A volume per atom of 24.79 Å³, within 0.10 Å³, was sought for ZnCu2GeTe4 (I-4) by varying the pressure. All runs were performed with PBEsol in GPAW 26.7.0. The settings available for the runs are limited to 0, 1.5, 3, 4.5 and 6 GPa.

The calculation at 6 GPa, the first of the series, gave 24.34 Å³. The result up to this point was too low. This, together with the fact that pressure lowers the volume per atom, led to 3 GPa being calculated next, and 25.30 Å³ was obtained.

By a linear estimate, the target is reached at about 4.6 GPa. The run at the nearest setting, 4.5 GPa, yielded 24.80 Å³. This result is within the tolerance, so the search was concluded.